Among 9 crystals that contain germanium, I searched for one with a minimum direct gap within 0.05 eV of 1.95 eV, calculating the candidates one at a time with PBE0 in VASP. For the structures I relied on a prior relaxation with rVV10. I already had the mean atomic mass for each candidate, as given below.

\begin{tabular}{lrr}
\hline
candidate & structure & mean atomic mass (u) \\
\hline
GeSiC2 & P-6m2 & 31.18 \\
In3GeSbSe7 & P3m1 & 90.97 \\
ScGe2SbSe5 & P3m1 & 78.54 \\
Sc2Ge2Te5 & P-3m1 & 97.02 \\
ScGe2SbS5 & P3m1 & 52.48 \\
GeSnBi4S8 & C2/m & 91.70 \\
GeSnC2 & P-6m2 & 53.84 \\
GeSnBi4Te8 & C2/m & 146.29 \\
Sc2Ge2Se5 & P-3m1 & 70.00 \\
\hline
\end{tabular}

I relied on a trend seen in earlier results for crystals that contain germanium: where the mean atomic mass is higher, the minimum direct gap mostly falls.

The first candidate is GeSiC2, and its minimum direct gap comes out as 3.11 eV. Too high, so I looked for a higher mean atomic mass and took Sc2Ge2Te5 (97.02 u). The result is 1.79 eV. A straight line through the last two results puts the target at a mean atomic mass of about 89.04 u. Of the remaining candidates, In3GeSbSe7 comes nearest, at 90.97 u. It gives 1.55 eV. The rule of thumb failed for In3GeSbSe7, whose result moved away from the target. The mean atomic mass is not the only factor, so I went on with the search. Since the result is too low, the next candidate has a lower mean atomic mass. I chose Sc2Ge2Se5 (70.00 u), which gives 1.92 eV. I therefore take this crystal as the answer to the search, after four runs in total.